For GaAlP2 (P-4m2), we look for the share of Al replaced by Sc that gives a mean nearest-neighbour distance of 2.3640 Å (within 0.0040 Å). Calculations with PBEsol in ABINIT 10.8.3 will tell us. The answer must come from the settings we can actually run. Those are 0, 25, 50, 75 and 100 %, and only those.

We start at 50 %. The result is 2.3927 Å. Too high. We need a second point to see which way the value moves. At 75 % it is 2.4042 Å. Wrong direction. The next run is on the other side, at 25 %. There the value is 2.3777 Å. We moved toward the target but stopped short. The next run is at 0 %, further on. The result is 2.3634 Å. The result lies within the tolerance. The search is over after four runs. If we interpolate between runs, the exact value of 2.3640 Å falls at about 1.0 %.